For AlPO4 (I-4), the strain along [110] under uniaxial stress is to be found at which the band gap equals 5.708 eV within 0.004 eV. Runs are made with PBEsol in VASP 6.6.1. Runs are limited to the following settings: -1.2, 0, +1.2 and +2.4 %.

Starting at 0 %, the calculation yields 5.741 eV.

The value is above the target, and the direction of change is not yet known, so +2.4 % is tried next. It gives 5.678 eV.

From a straight line through the two latest points, the target is expected at about +1.3 %. A run at +1.2 %, the nearest possible setting, gives 5.710 eV.

The result agrees with the target, 5.708 eV, to within the tolerance. The search is therefore stopped.

In the table below, each run is given in the order in which it was performed.

| strain (%) | band gap (eV) |
|---|---|
| 0 | 5.741 |
| 2.4 | 5.678 |
| 1.2 | 5.710 |